Screening crystals that contain zinc for a wanted band gap

We are looking for a crystal among 10 crystals that contain zinc with a band gap of 0.4 eV, give or take 0.1 eV. Each candidate is calculated in turn with r2SCAN in the unnamed code.

From previous calculations, we already know the mean nearest-neighbour distance of every candidate. They are listed below.

```
candidate        structure  mean nearest-neighbour distance (Å)
ZnSnPb2Te4            P2/m                                3.067
Zn3Au           Cu3Au type                                2.757
ZnCd2Hg3Te3S3           Cm                                2.541
MgZnSeS               P3m1                                2.431
ZrZn2          cubic Laves                                2.744
ZnSb                  Pbca                                2.660
ZnPbF4              Cmc2_1                                2.079
Zn6GeSn               Pmm2                                2.602
Zn2CdSe2S             P3m1                                2.423
ZnAg2SiS4           Pmn2_1                                2.254
```

For crystals that contain zinc, earlier results suggest that the mean nearest-neighbour distance and the band gap tend to move in opposite directions: a larger mean nearest-neighbour distance mostly means a smaller band gap. That guides which candidate to try.

1. We start with Zn2CdSe2S, which gives 1.7 eV.
2. That is too high, so we pick a crystal with a larger mean nearest-neighbour distance next: ZnSb, whose mean nearest-neighbour distance is 2.660 Å. It gives 0.4 eV.

This is close enough to the target of 0.4 eV, so the search ends with this crystal after two runs.